The question is at which biaxial strain in its plane the band gap of PtSeS (single layer) reaches 1.712 eV, within 0.006 eV. We answer it with MS2 calculations in GPAW. The runs can only be carried out at the following settings: -0.8, 0, +0.8 and +1.6 %.

At 0 %, the first calculation gives 1.819 eV. Too high. To learn the direction, we make a second run at -0.8 %, which yields 1.828 eV. Since the result moved away from the target, we switch sides and run at +0.8 %, which yields 1.763 eV. A straight line through the last two runs reaches the target at about +2.06 %. The nearest available setting is +1.6 %, which gives 1.712 eV. The target is reached within the tolerance after four runs, and the search is complete.

The following table summarises the runs in the sequence in which they were performed.

```
strain (%)  band gap (eV)
0                   1.819
-0.8                1.828
0.8                 1.763
1.6                 1.712
```